## Setting the volume per atom of Mg4As2O9 (P-3c1) by varying the biaxial strain in the (0001) plane

This part of the report searches for the biaxial strain in the (0001) plane that gives Mg4As2O9 (P-3c1) a volume per atom of 9.64 Å³, within 0.03 Å³, based on calculations with PET-OMAD-S in UPET 0.3.1. Only the settings -3.6, -2.4, -1.2 and 0 % were available for the runs.

The search begins at -3.6 %, where the result is 9.47 Å³.

Physics gives a clear hint here: stretching a crystal usually gives it more volume. With the value too low, the next setting to try was -2.4 %, and it produced 9.64 Å³.

That is within the tolerance, so this run concluded the search.